## Screening crystals of space group P4/mmm that contain bromine by Debye temperature

Goal: among 14 crystals of space group P4/mmm that contain bromine, one with a Debye temperature of 163.7 K, within 5.0 K. The Debye temperature is calculated per candidate with PBEsol in VASP 6.6.1.

The following table gives the known mean atomic mass for each candidate.

| candidate | mean atomic mass (u) |
|---|---|
| CuAgBr2 | 82.81 |
| K2PdBr4 | 72.03 |
| Ag2BrCl | 82.77 |
| Cs2IBr | 118.16 |
| CsSnI2Br | 117.06 |
| Li6BrClO2 | 18.90 |
| CsRbBr2 | 94.55 |
| LaSc2S4Br | 54.62 |
| RbNaBr2 | 67.07 |
| Rb2IBr | 94.44 |
| K2IBr | 71.25 |
| Li2IBr | 55.17 |
| RbKIBr | 82.84 |
| Na2IBr | 63.20 |

For crystals of space group P4/mmm that contain bromine, earlier results link a higher mean atomic mass to a lower Debye temperature in most cases. The choice of candidates follows this rule. The search begins with Li2IBr, which gives 234.6 K. The value is too high. K2IBr, with a higher mean atomic mass of 71.25 u, comes next and gives 147.8 K. The last two results, joined by a straight line, point to a mean atomic mass near 68.30 u. Running RbNaBr2, whose mean atomic mass of 67.07 u is the nearest among those left, gives 163.1 K. With this result the target of 163.7 K is met, and the search among the crystals is complete.